**Finding the biaxial strain in the (0001) plane that gives Sc5PtSb3 (P6_3/mcm) a chosen volume per atom**

Our task is to find the biaxial strain in the (0001) plane at which Sc5PtSb3 (P6_3/mcm) has a volume per atom of 21.4 Å³, within 0.1 Å³. Calculations with MACE-MPA-0, run in MACE 0.3.16, will answer it. We can carry out runs at -1.5, 0, +1.5 and +3 % and at no other settings.

At 0 %, the starting point, the result is 21.7 Å³.

So far the value is too high. Physics gives a clear hint here: stretching a crystal usually gives it more volume. Following that hint, we move to −1.5 % and obtain 21.4 Å³.

The search is finished, since this value is close enough to 21.4 Å³. It took two runs.